For Ge4TeSeS2 (Pm), which strain along [100] under uniaxial stress gives a minimum direct gap of 0.655 eV, within 0.010 eV? I find out by running rev-vdW-DF2 calculations in VASP 6.6.1. Keep in mind that the calculations cover just -2, -1, 0, +1 and +2 %. Values in between were not computed.

My first run, at 0 %, gives 0.728 eV.

I am above the target and do not yet know in which direction to go. At -2 % I get 0.662 eV. Close enough: the search finishes here, after two runs in total.